Among 10 films that contain bismuth, the one with a surface energy of 0.7 J/m², within 0.1 J/m², is sought. The surface energy is calculated with SevenNet-l3i5 in SevenNet for one candidate at a time. The mean nearest-neighbour distance of each candidate, known from earlier calculations, is listed below.

```
candidate       crystal structure    film  mean nearest-neighbour distance (Å)
PdBi2(001)                   C2/m  11.2 Å                                 2.82
InNi2Bi(100)               Pmn2_1   6.0 Å                                 2.58
In2Ni3Bi2(001)               C2/m   5.2 Å                                 2.57
Al2GaBi3(010)                Imm2  13.5 Å                                 2.75
GaInBi2(001)             P4_2/nmc   4.9 Å                                 2.97
La2BiO2(100)               I4/mmm   6.1 Å                                 2.47
NaBiO2(001)                  C2/c   9.6 Å                                 2.20
MgSnBi2(11-20)                R3m   7.3 Å                                 2.90
AlBiO3(11-20)                 R3c   5.4 Å                                 1.90
Li5Bi(10-10)                  R32   7.6 Å                                 2.84
```

Candidates are selected using a trend found in earlier results for films that contain bismuth: those with a larger mean nearest-neighbour distance mostly have a lower surface energy.

The first candidate is PdBi2(001), for which a surface energy of 0.3 J/m² is obtained.

A smaller mean nearest-neighbour distance is sought in the next candidate because the last result lies below the target. This leads to La2BiO2(100), with 2.47 Å, which gives 0.7 J/m².

This is within the tolerance around the target of 0.7 J/m², so this crystal is the one sought. The search is ended after two runs.